The aim is a volume per atom of 11.828 Å³ for ScInN2 (R-3m), within 0.008 Å³, and the strain along [0001] under uniaxial stress needed for it is determined by calculation (PBEsol, VASP 6.6.1). For this question, results can be obtained at -0.8, 0, +0.8 and +1.6 % only.

A first run was made at 0 %, giving 11.881 Å³.

With the value so far being too high, the search is moved towards −0.8 %, because stretching a crystal usually gives it more volume. This run gives 11.826 Å³. The result lies within the tolerance of the target, and no further runs are made. In total, two runs were required.